## Finding the biaxial strain in the (001) plane that gives ZnBi (Pbca) a target mean nearest-neighbour distance

We want the mean nearest-neighbour distance of ZnBi (Pbca) to come to 2.6643 Å, give or take 0.0020 Å, and we look for the biaxial strain in the (001) plane that does this. Each run is an LDA calculation in CP2K. The available settings are 0, +1.5, +3 and +4.5 %, and no others can be used for a run.

Our first calculation is at 0 %. It gives 2.6427 Å.

The value so far is too low. Since stretching a crystal usually moves its atoms apart, the next run uses +1.5 %, which gives 2.6536 Å.

From the last two runs, a straight line suggests +3.0 %. We take the nearest available setting, +3 %, and obtain 2.6616 Å.

We keep going the same way, to +4.5 %, and obtain 2.6692 Å.

Here the search ends without a match. The results for +3 % and +4.5 % lie on either side of 2.6643 Å, and both are outside the tolerance. The better of the two is +3 %, at 2.6616 Å. Linear interpolation puts the target at about +3.5 %.